Notes on share of Ca replaced by Ba and the target longitudinal speed of sound of CaS (rock salt)

Goal for CaS (rock salt): find the share of Ca replaced by Ba that gives a longitudinal speed of sound of 5.01 km/s, to within 0.10 km/s. Runs are done in VASP 6.6.1 at the PBEsol level. Calculations are limited to 0, 25, 50, 75 and 100 %.

At 100 % the result is 4.28 km/s. Too low on the first run, which already used an extreme setting. The remaining choices all lie on one side. Trying 50 %: 5.07 km/s. Target reached, and the search ends after two runs. Between the runs, the exact value of 5.01 km/s would be hit at roughly 53.8 %.